## The elastic constant C11 of crystals that contain tin and the choice of a candidate

One at a time, candidates from 10 crystals that contain tin are calculated with PET-MAD-S 1.6 in UPET until one shows an elastic constant C11 of 48 GPa, within 3 GPa.

Previous calculations provide the formation energy for all candidates.

```
candidate  structure  formation energy (eV/atom)
InAuPtSn        P3m1                       −0.42
MgSnTeSe        P3m1                       −0.65
MgSnTeC          R3m                        0.46
Si3SnSe8         P-4                       −0.48
Si6SnC9         P3m1                        0.47
Cu2AgSn        F-43m                        0.17
Ge3SnSe8         P-4                       −0.33
SnTe       rock salt                       −0.28
SnPb2TeS2       P3m1                       −0.54
BeSnAs2          R3m                       −0.18
```

Earlier results for crystals that contain tin show that those with a higher formation energy mostly have a higher elastic constant C11. This relation guides the choice among the candidates. The first candidate is Cu2AgSn, whose elastic constant C11 comes out as 96 GPa. Too high a result calls for a lower formation energy. The choice falls on BeSnAs2, whose formation energy is −0.18 eV/atom, and it gives 122 GPa. The value for BeSnAs2 departs from the target, which the rule of thumb did not predict. The formation energy is thus not all that counts, and the search proceeds. Since the value is too high, MgSnTeSe is chosen next for its lower formation energy of −0.65 eV/atom. It yields 49 GPa. The value matches 48 GPa within the tolerance, so this is the crystal sought.